# Selecting one of the crystals that contain carbon by its band gap

This experiment searches 12 crystals that contain carbon for a band gap of 3.709 eV, allowing 0.200 eV either way. Each candidate is calculated separately with HSE06, using the unnamed plane-wave code. Before these calculations, the crystal structures had been relaxed with PBEsol.

As a guide, the mean atomic mass of each candidate, already known, is listed in the following table.

```json
[
  {"candidate": "NiCO3", "structure": "R-3c", "mean atomic mass (u)": 24},
  {"candidate": "Sr6SeCN2", "structure": "P4/mmm", "mean atomic mass (u)": 64},
  {"candidate": "Ag2SeC2SN2", "structure": "Pm", "mean atomic mass (u)": 47},
  {"candidate": "Al2CO", "structure": "R3m", "mean atomic mass (u)": 20},
  {"candidate": "ZrSiC2", "structure": "P6_3mc", "mean atomic mass (u)": 36},
  {"candidate": "LuRh3C", "structure": "Pm-3m", "mean atomic mass (u)": 99},
  {"candidate": "YRh3C", "structure": "Pm-3m", "mean atomic mass (u)": 82},
  {"candidate": "TiW2CN2", "structure": "P-6m2", "mean atomic mass (u)": 76},
  {"candidate": "TiNb2CN2", "structure": "P-6m2", "mean atomic mass (u)": 46},
  {"candidate": "Si14SnC", "structure": "P-42m", "mean atomic mass (u)": 33},
  {"candidate": "VTl2CS", "structure": "P-6m2", "mean atomic mass (u)": 101},
  {"candidate": "HfC", "structure": "zinc blende", "mean atomic mass (u)": 95}
]
```

Among crystals that contain carbon, a higher mean atomic mass has mostly gone together with a smaller band gap in earlier results. The search uses this as a guide. We start with NiCO3. Its band gap comes out as 4.804 eV. Since the value is too high, the next crystal should have a higher mean atomic mass. The choice is TiNb2CN2, at 46 u, and it yields 0.000 eV. Joining the last two results by a straight line gives a mean atomic mass of roughly 29 u for the target. The nearest candidate left is Si14SnC (33 u), and it gives 0.667 eV. The search is concluded at this step. Given the rule that guided it and the values obtained, the mean atomic mass sought lies between 24 u and 33 u. Among the candidates that have not been tried, there is none in this range. For comparison, the closest result was that of NiCO3, at 4.804 eV, after three runs in total.